### Screening films with (100) faces that contain ruthenium for a target work function

Among 12 films with (100) faces that contain ruthenium, we search for one with a work function of 3.67 eV, within 0.03 eV. Candidates are calculated one at a time with PBEsol in GPAW 26.7.0. The mean nearest-neighbour distance of each candidate is known from earlier calculations:

| candidate | crystal structure | film | mean nearest-neighbour distance (Å) |
|---|---|---|---|
| Al4CuRu(100) | P2_1/m | 8.2 Å | 2.45 |
| NbRuO4(100) | Cmmm | 9.7 Å | 1.94 |
| SrRu2As2(100) | I4/mmm | 4.2 Å | 2.53 |
| RuAsP(100) | Pmn2_1 | 4.4 Å | 2.31 |
| CeRu2Si2(100) | I4/mmm | 6.2 Å | 2.50 |
| Ru3AsP2(100) | – | 8 Å, As at the surface | 2.36 |
| Al6CuRu2(100) | C2/m | 4.2 Å | 2.57 |
| RuB2(100) | Pmmn | 4.3 Å | 1.86 |
| RuP(100) | – | 8 Å, P at the surface | 2.31 |
| CoNiCuRu(100) | I-4m2 | 5.3 Å | 2.45 |
| Al3NiRu2(100) | Cmmm | 4.1 Å | 2.51 |
| RuMoGe2(100) | P2_1 | 14.7 Å | 2.47 |

Earlier results for films with (100) faces that contain ruthenium show that those with a larger mean nearest-neighbour distance mostly have a smaller work function, which guides the choice.

First, CeRu2Si2(100) is calculated: 4.19 eV.

Too high, so we move to a larger mean nearest-neighbour distance: SrRu2As2(100), with 2.53 Å, gives 4.37 eV.

The result for SrRu2As2(100) moved away from the target, against the rule of thumb, so the mean nearest-neighbour distance does not decide alone. The search continues. To lower the result, Al6CuRu2(100) is chosen for its larger mean nearest-neighbour distance of 2.57 Å. It gives 3.68 eV.

This is within tolerance of the target, 3.67 eV, so this crystal is the one sought. The search took three runs.